This entry seeks a crystal with an estimated Vickers hardness of 4.05 GPa, within 0.30 GPa, among 11 crystals that contain silicon. Each candidate is calculated in turn with SevenNet-l3i5, using SevenNet. Earlier calculations give the volume per atom of every candidate, as set out in the following table.

```
candidate  structure  volume per atom (Å³)
Si2Ge3Sn        P3m1                  24.2
SiGeSn2          R3m                  28.1
Si9Sn          I-4m2                  21.8
SiGeSn2        P-4m2                  28.0
Si5GeSnC5       P3m1                  12.8
Si11Ge3          R3m                  21.1
Si3Ge5Sn2      I-4m2                  24.6
Si5Ge6Sn          C2                  22.9
Si7C            Pmm2                  17.7
Si5GeSn2          Pm                  24.2
Si7GeC8         P3m1                  10.7
```

For crystals that contain silicon, earlier calculations indicate that the estimated Vickers hardness is mostly lower where the volume per atom is larger. The selection of candidates follows this trend.

The first calculation, for SiGeSn2 (P-4m2), yields 3.45 GPa. The value lies below the target, so Si3Ge5Sn2, whose volume per atom of 24.6 Å³ is smaller, is calculated next, giving 3.99 GPa. With the target of 4.05 GPa met within the tolerance, the search ends here, after two runs, with this crystal.